# Which of the crystals that contain lutetium has the wanted effective hole mass?

Here the question is which of 12 crystals that contain lutetium reaches an effective hole mass of 1.1 mₑ, within 0.1 mₑ. The candidates are calculated with PBEsol in VASP 6.6.1, one at a time. The following table shows the band gap of the candidates, as found in earlier calculations.

```
candidate,structure,band gap (eV)
Lu2VAsS8,I-4m2,0.670
NaLuC4,Cm,2.093
CsLuCdSe3,Cmcm,2.040
LuCuAsI,P3m1,1.075
LuYTa2O8,C2,3.924
LuY3Al2O9,P31m,3.884
LaLuTa2O8,C2,3.901
K2LaLuTe4,C2/m,1.290
Lu2InSbO6,R3,2.193
KLuTe2,I4/mcm,1.504
RbLuTe2,R-3m,1.161
LuScIn2N4,P2/m,1.657
```

Among crystals that contain lutetium, earlier results show a general pattern: where the band gap is larger, the effective hole mass is mostly larger as well. This helps guide the search.

1. First we calculate LaLuTa2O8 and obtain 2.0 mₑ.
2. Too high. NaLuC4, with a smaller band gap of 2.093 eV, comes next. It yields 3.4 mₑ.
3. NaLuC4 does not behave as the rule of thumb predicts, since its result moved away from the target. So other factors besides the band gap play a part, and the search continues. Since the value exceeds the target, the next candidate should have a smaller band gap. The choice falls on Lu2VAsS8 (0.670 eV), which gives 1.1 mₑ.

With this result the search ends: this crystal is the one that was looked for.